**Searching crystals that contain chlorine for a target band gap**

Among 10 crystals that contain chlorine, the search looks for a band gap of 0.939 eV, within 0.200 eV. Each candidate receives its own calculation with LDA in FLEUR. The calculations use crystal structures relaxed beforehand with another method, PBEsol. The table below gives the known mean atomic mass for all candidates.

```
candidate    structure  mean atomic mass (u)
Cs2Pb2BrCl5       Cmmm                    94
Ag2BrCl           Amm2                    83
Li3BrCl2          Immm                    29
Cs2NaYCl6        Fm-3m                    59
LiCl         rock salt                    21
Li2CuCl3         P-3m1                    31
BaCdCl2F2         R-3m                    60
HfNbCl6          Fm-3m                    61
CaCl2             Pnnm                    37
Ag3Cl2F         I4/mmm                    69
```

Earlier results for crystals that contain chlorine show that those with a higher mean atomic mass mostly have a smaller band gap. This guides the choice of candidates.

Starting with HfNbCl6, the search obtains 0.000 eV. The value is too low, so Cs2NaYCl6, with a lower mean atomic mass of 59 u, comes next and gives 4.928 eV. The value is too high, so BaCdCl2F2, with a higher mean atomic mass of 60 u, comes next and gives 3.054 eV. The search ends without a match. The results so far and the rule that guides the search place the wanted crystal at a mean atomic mass between 60 u and 61 u, but no untried candidate falls in that range. The closest result belongs to HfNbCl6, at 0.000 eV.